The task is to find, among 11 films that contain magnesium, a crystal whose electron affinity is 2.13 eV within 0.06 eV. Calculations with LDA in GPAW treat one candidate after another. The geometries come from an earlier relaxation with r2SCAN.

Known from earlier work, the band gap of each candidate is shown below.

```
candidate          crystal structure    film  band gap (eV)
MgC2(001)                     I4/mmm  14.1 Å           1.99
MgO(11-20)                  wurtzite  13.2 Å           3.09
MgZn2Te3(11-20)                 P3m1   8.7 Å           1.87
MgBeSe2(11-20)                  P3m1  11.6 Å           2.78
MgGeO2(001)                     Pnma  10.1 Å           1.74
MgBe2As2(11-20)                P-3m1  15.1 Å           0.76
MgS(001)                   rock salt  10.4 Å           2.73
MgZnO2(11-20)                  P-6m2   5.2 Å           1.33
Mg2Si(111)              antifluorite   3.7 Å           0.71
Mg3HgSe2S2(11-20)               P3m1  10.4 Å           1.67
MgHf2O5(001)                    Cmcm  15.5 Å           3.63
```

The choice of candidate follows a pattern seen earlier for films that contain magnesium. Where the band gap is larger, the electron affinity is mostly smaller.

The calculation for MgZnO2(11-20), the first candidate, gives 3.92 eV. Too high. The next candidate should have a larger band gap, so we take MgHf2O5(001) (3.63 eV). Its result is 2.13 eV. The search stops here, since this crystal meets the requirement. It took two runs.